This record follows a search through 10 crystals that contain strontium for a Debye temperature of 289 K, within 9 K. Each candidate is calculated in turn with PET-OMAD-S, using UPET. The mean atomic mass of each candidate is already known and is listed below.

| candidate | mean atomic mass (u) |
|---|---|
| SrCa3Si8 (C222) | 36 |
| SrCuPdGe2 (I-4m2) | 81 |
| SrCd2Ge2 (I4/mmm) | 92 |
| SrCa4S5 (R-3m) | 41 |
| SrCu2SiS4 (I-42m) | 46 |
| SrCuGe3 (I4mm) | 74 |
| Sr6GaAs5 (P6_3/mcm) | 81 |
| SrCaTe2 (P4/mmm) | 96 |
| SrAl2C2 (P-3m1) | 33 |
| SrNiF6 (R-3m) | 33 |

The choice is guided by what earlier results show for crystals that contain strontium: where the mean atomic mass is higher, the Debye temperature is mostly lower.

First we calculate SrCuGe3, which gives 254 K. Since the value falls short of the target, SrCu2SiS4 was taken next because of its lower mean atomic mass of 46 u. The result is 288 K. That matches the target of 289 K, so this crystal is the one sought.